The goal is an effective electron mass of 0.69 mₑ, within 0.02 mₑ, among 12 crystals that contain germanium. Each candidate is calculated in turn, using AM05 in SIESTA 5.4.2. The table below lists the band gap for each candidate, as known from earlier calculations.

| candidate | structure | band gap (eV) |
|---|---|---|
| Cd2GeSnO6 | R3 | 0.6 |
| Mg2ZrGeO6 | R3 | 4.0 |
| TiGeO4 | P-42_1m | 1.3 |
| GeO2 | P6_222 | 2.8 |
| CaGeN2 | R-3m | 0.8 |
| ZrSi2GeO8 | Cmm2 | 2.1 |
| Ti2GeSnO8 | Pmmm | 1.1 |
| SiGe2PbO8 | P3m1 | 0.6 |
| CsGeBr3 | cubic perovskite | 0.5 |
| Li2GeN2 | I4/mmm | 1.2 |
| SiGeSn2O8 | Pmmm | 0.5 |
| SiGe2Sn3N8 | Pm | 0.9 |

Among crystals that contain germanium, a larger band gap has mostly gone with a larger effective electron mass in earlier results, and the search uses this as a guide.

The first candidate is CsGeBr3, with an effective electron mass of 0.10 mₑ.

Since the result falls short, the next pick has a larger band gap: GeO2 at 2.8 eV, yielding 0.41 mₑ.

The value lies below the target. Next is Mg2ZrGeO6, whose band gap of 4.0 eV is larger, and it gives 0.70 mₑ.

This crystal is the one sought, so the search ends after three runs.